It is asked which of 12 crystals of space group Imma has a volume per atom of 16.295 Å³, within 0.900 Å³. The volume per atom is calculated with PBE in the unnamed code for one candidate at a time.

Values of the mean atomic mass, known beforehand for every candidate, are collected in the following table.

| candidate | mean atomic mass (u) |
|---|---|
| Si2Ge3 | 54.81 |
| P | 30.97 |
| Zn | 65.38 |
| KAg | 73.48 |
| H | 1.01 |
| Si2O | 24.06 |
| Si | 28.09 |
| ZrS2 | 51.78 |
| NbSnSe4 | 87.92 |
| K | 39.10 |
| SiC2 | 17.37 |
| HfPt2 | 189.55 |

In earlier results for crystals of space group Imma, the volume per atom mostly rises with the mean atomic mass, a higher mean atomic mass going with a larger volume per atom. This trend guides the selection. The first candidate is H, for which a volume per atom of 3.415 Å³ is obtained. A crystal with a higher mean atomic mass is needed because the last value is too low. The choice falls on P (mean atomic mass 30.97 u), which gives 16.007 Å³. The result lies within the tolerance of the target, so this is the crystal that was looked for, and the search is concluded after two runs.